The share of Te replaced by S at which the ionisation energy of PtTe2 (single layer) equals 4.79 eV, to within 0.05 eV, is found by calculations in GPAW with PBE. The set of settings for which results can be obtained is limited to 0, 50, 75 and 100 %.

First run: 50 %, result 4.89 eV.

Since the value exceeds the target and one run gives no direction, the next run is at 0 %. The result is 4.77 eV.

The result lies within the tolerance, and the search stops here, after two runs.